# Strain along [0001] under uniaxial stress required for a target minimum direct gap in B3SbAs2 (P3m1)

The target is a minimum direct gap of 1.446 eV for B3SbAs2 (P3m1), within 0.008 eV, and the setting to be found is the strain along [0001] under uniaxial stress. All runs use PBEsol in VASP 6.6.1. Calculations can be run only at the following settings: -2.4, -1.6, -0.8 and 0 %.

The search begins at 0 %. The result is 1.505 eV. The starting setting sat at the edge of what is available, and the value it produced is too high. That leaves only settings on one side. Running −0.8 % next gives 1.464 eV. The direction was right, but the step was not large enough. A run further on, at −1.6 %, gives 1.422 eV. No available setting meets the tolerance. The target of 1.446 eV lies between the results for the neighbouring settings −1.6 % and −0.8 %, but neither result is close enough. The nearer one is −0.8 %, at 1.464 eV. A straight line between the two results reaches 1.446 eV at about −1.14 %.